Target: a band gap of 1.11 eV (within 0.01 eV) for SnS2 (CdI2 type). The biaxial strain in the (0001) plane is varied and each setting is calculated with LDA in FLEUR MaX-R8.1. The geometries were relaxed with PBE+D3(BJ) prior to these calculations. Calculations are available only at -0.8, 0, +0.8 and +1.6 %.

At 0 %, the starting point, the result is 1.03 eV. Below target, direction unknown: a run at +0.8 % gives 0.95 eV. A straight line through the last two runs reaches the target at about −0.80 %. The nearest available setting, −0.8 %, gives 1.11 eV. This satisfies the tolerance. No more settings are tried.

Below is a list of all runs, in the order in which they were made.

```
strain (%)	band gap (eV)
0	1.03
0.8	0.95
-0.8	1.11
```